### Reaching a target volume per atom in Co (fcc) by adjusting the strain along [111] under uniaxial stress

This section asks what strain along [111] under uniaxial stress brings the volume per atom of Co (fcc) to 10.494 Å³. A tolerance of 0.004 Å³ applies, and the calculations use WC in Quantum ESPRESSO. Runs can be carried out at 0, +0.5, +1 and +1.5 %, and at no other setting.

A first run at 0 % gives 10.468 Å³.

So far the value is too low. The relevant fact is that stretching a crystal usually gives it more volume. Accordingly, +1 % is tried next. Its result is 10.523 Å³.

Fitting a straight line through the last two runs suggests about +0.47 %. At +0.5 %, the nearest available setting, the value is 10.495 Å³.

This result is within the tolerance. No further run is needed.

Table 1 gathers the runs described in this section. Each row corresponds to one run, in the order performed.

| strain (%) | volume per atom (Å³) |
|---|---|
| 0 | 10.468 |
| 1 | 10.523 |
| 0.5 | 10.495 |